### Finding the share of As replaced by P that gives AlGa4Sb3As2 (Cm) a chosen lattice parameter c

This section describes a search: at which share of As replaced by P does the lattice parameter c of AlGa4Sb3As2 (Cm) come to 9.236 Å, within 0.006 Å? The calculations were done with PET-MAD-S 1.6+D3(BJ), using UPET 0.3.1. Only the settings 0, 25, 50, 75 and 100 % can be computed, and the search is restricted to these values.

We start at 25 % and obtain 9.331 Å.

The value is above the target. With only one point we cannot tell the direction, so we try 50 % next and get 9.299 Å.

A linear estimate from the last two runs puts the target near 99 %. We run at 100 %, the closest setting available, and get 9.238 Å.

The result lies within the tolerance, which completes the search after three runs.

All runs from this section are summarised below, listed in the order in which they were done.

| share replaced (%) | c (Å) |
|---|---|
| 25 | 9.331 |
| 50 | 9.299 |
| 100 | 9.238 |